We want to find, among 10 films that contain cadmium, a crystal with an ionisation energy of 5.80 eV, allowing 0.03 eV either way. The ionisation energy is calculated for one candidate after another with PBE in Quantum ESPRESSO 7.5.

Here is the mean nearest-neighbour distance for each candidate, as found in earlier calculations.

```
candidate,crystal structure,film,mean nearest-neighbour distance (Å)
CdSb(001),Pbca,4.4 Å,2.7751
BeCdHgTe3(11-20),P3m1,4.5 Å,2.5874
AlInCdO4(11-20),R3m,6.7 Å,1.9768
Mg2ZnCdO4(11-20),R3m,6.2 Å,2.0026
Cd3Se2S(100),Imm2,8.6 Å,2.5607
Cd5HgS6(010),Cm,12.6 Å,2.5223
Zn2CdS3(100),I-4m2,5.9 Å,2.3541
CdO(110),zinc blende,10.9 Å,2.1784
Zn2CdHgS4(11-20),P3m1,4.0 Å,2.3460
Cd2TeSe(110),–,"9 Å, Se at the surface",2.6934
```

Among films that contain cadmium, earlier results show that the ionisation energy is mostly lower when the mean nearest-neighbour distance is larger. This guides our choice of candidate.

Our first calculation is for Zn2CdS3(100), with a result of 5.87 eV. To bring the value down toward the target, we try Cd5HgS6(010), with a larger mean nearest-neighbour distance of 2.5223 Å. The result is 5.86 eV. The result is above the target. Following the rule of thumb, we move to a larger mean nearest-neighbour distance and choose Cd3Se2S(100) (2.5607 Å), which gives 5.81 eV. This is within the tolerance of the target, so this crystal is the one we were looking for.